## Finding a target mean nearest-neighbour distance for HfTi3Si8 (Amm2) by varying the biaxial strain in the (100) plane

Here we search for the biaxial strain in the (100) plane that gives HfTi3Si8 (Amm2) a mean nearest-neighbour distance of 2.4959 Å, with a tolerance of 0.0006 Å, by running PBEsol calculations in GPAW. Runs are available at -3, -2, -1 and 0 % and at no other settings.

Starting at 0 %, the calculation returns 2.5006 Å. Our current value is too high. Because stretching a crystal usually moves its atoms apart, the next run uses -2 %, and the result is 2.4915 Å. A straight line through the last two runs reaches the target at about -1.0 %. The nearest available setting is -1 %, which gives 2.4957 Å. This result is close enough to the target, so the search stops after three runs.